The biaxial strain in the (0001) plane is sought at which the strain normal to the plane of Sc3GaO6 (R3) comes to -0.850 % (tolerance 0.200 %). Method: PBEsol in Quantum ESPRESSO. The available settings are -2, -1, +1 and +2 %, and no others.

At -2 %: 1.946 %. So far the value is too high, and a crystal that is stretched in a plane usually gets thinner across it. This points to +1 %, giving -0.924 %.

This matches -0.850 % within the tolerance. The search ends after two runs. Between the runs, an interpolation puts exactly -0.850 % at about +0.92 %.